**Finding the pressure at which Ta (bcc) reaches a target lattice parameter a**

To find the pressure that gives Ta (bcc) a lattice parameter a of 3.304 Å (within 0.002 Å), I ran a series of PBE calculations in CP2K. Runs can be set up at 0, 2, 4, 6 and 8 GPa, but not at any setting other than these.

A first run at 0 GPa comes out at 3.314 Å. The value so far is too high. Since pressure usually shortens the lattice parameters, the next setting to try is 2 GPa, which gives 3.303 Å. That falls within the tolerance around the target, which ends the search.